This search varies the strain along [100] under uniaxial stress for Al3CoPtIr (P4mm) until its volume per atom comes within 0.005 Å³ of 13.063 Å³. Each run uses PBEsol in VASP. Runs are possible only at -1.6, -0.8, 0, +0.8 and +1.6 %.

Starting at −0.8 %, the calculation returns 13.008 Å³.

The current result is too low. It is known that stretching a crystal usually gives it more volume. This points to 0 %, which gives 13.037 Å³.

A straight line through the last two results puts the target at roughly +0.72 %. At +0.8 %, the nearest setting available, the value is 13.061 Å³.

With this result inside the tolerance, the search ends. It takes three runs in all.